The question was which of 12 crystals that contain sulfur comes to a mean nearest-neighbour distance of 2.115 Å, within 0.040 Å. I calculated the mean nearest-neighbour distance one candidate at a time with r2SCAN+rVV10 in the unnamed code. The table below lists the mean atomic mass of each candidate, which was already known.

<table>
<tr><th>candidate</th><th>mean atomic mass (u)</th></tr>
<tr><td>ZnHg2SeS2 (P3m1)</td><td>101.61</td></tr>
<tr><td>Hf3SnS8 (P-3m1)</td><td>75.89</td></tr>
<tr><td>Bi4Sb2Te8S (C2/m)</td><td>142.15</td></tr>
<tr><td>Ga8Te2Se3S3 (P3m1)</td><td>71.63</td></tr>
<tr><td>Nb2SnS6 (P-3m1)</td><td>55.21</td></tr>
<tr><td>Pt4SeS3O4 (P3m1)</td><td>84.96</td></tr>
<tr><td>Li12Mn4SO11 (Amm2)</td><td>18.25</td></tr>
<tr><td>Pb4Te2SeS (P4/mmm)</td><td>149.38</td></tr>
<tr><td>ZrPtS4 (C2/m)</td><td>69.09</td></tr>
<tr><td>GeSnS2 (P4mm)</td><td>63.86</td></tr>
<tr><td>Sn3Pb3Te5S (Pmmm)</td><td>137.32</td></tr>
<tr><td>LiNiSO (P3m1)</td><td>28.42</td></tr>
</table>

In earlier results for crystals that contain sulfur, the ones with a higher mean atomic mass mostly have a larger mean nearest-neighbour distance too, so I picked candidates with that in mind. The search began with Bi4Sb2Te8S, at 3.028 Å. Being too high, the result pointed to a crystal with a lower mean atomic mass. That was Nb2SnS6, at 55.21 u, with a result of 2.506 Å. This was too high, which called for a lower mean atomic mass. I chose Li12Mn4SO11 at 18.25 u, and the result was 1.893 Å. A linear estimate from the last two results gives a mean atomic mass of roughly 31.64 u, so I took LiNiSO, the nearest of those left at 28.42 u, and got 2.108 Å. This time the result was 2.108 Å for LiNiSO, close enough to 2.115 Å, and four runs had been enough.